Target: a density of 4.779 g/cm³ for CsAgO (I4/mmm), tolerance 0.010 g/cm³. Variable: biaxial strain in the (001) plane. Calculations: PBE in CP2K 2026.2. The set of permitted settings is -2, -1, 0, +1 and +2 %. Runs outside this set are not possible.

A first calculation at 0 % returns 4.905 g/cm³. Status: too high. Because stretching a crystal usually lowers its density, the search moves to +2 %, which yields 4.780 g/cm³. The target of 4.779 g/cm³ is met within tolerance, and the search stops here.